The aim was to find the biaxial strain in the (100) plane at which Ba2TaGaO6 (P4/mmm) attained a minimum direct gap of 2.20 eV within 0.01 eV. Calculations were performed with r2SCAN in the unnamed plane-wave code. Only the settings -1.2, 0, +1.2 and +2.4 % were available for the calculations.

The search began at 0 %, which gave 2.13 eV.

As the value lay below the target and its dependence on the setting was not yet known, a second point at -1.2 % was calculated. It gave 2.04 eV.

A linear estimate based on the last two runs gave about +0.9 %, and the next calculation was made at the nearest setting, +1.2 %. It gave 2.19 eV.

With this value within the tolerance, the search ended.